The strain along [100] under uniaxial stress is varied until the mean nearest-neighbour distance of TiPd (Pmma) lies within 0.003 Å of 2.688 Å. The mean nearest-neighbour distance is obtained with PBEsol in the unnamed plane-wave code. Only the settings -3.6, -2.4, -1.2 and 0 % are available for calculation.

The search starts at 0 %, which gives 2.706 Å.

The last result was too high. The relevant physical fact is that stretching a crystal usually moves its atoms apart. Accordingly, -1.2 % was chosen next. This run gave 2.687 Å.

This result matches the target of 2.688 Å within the tolerance. The search ends here, after two runs.